## Adjusting biaxial strain in its plane to set the ionisation energy of PbO (single layer)

The aim was an ionisation energy of 4.545 eV for PbO (single layer), with a tolerance of 0.004 eV, reached by varying the biaxial strain in its plane. All runs were done in VASP at the PBE level. Runs were available for -0.5, 0, +0.5 and +1 %, and only for these.

The search began at 0 %, which gave 4.514 eV.

A second run was made at −0.5 %, because the value was too low and one run did not show the direction. This run gave 4.543 eV. This was within the tolerance, and the search ended after two runs.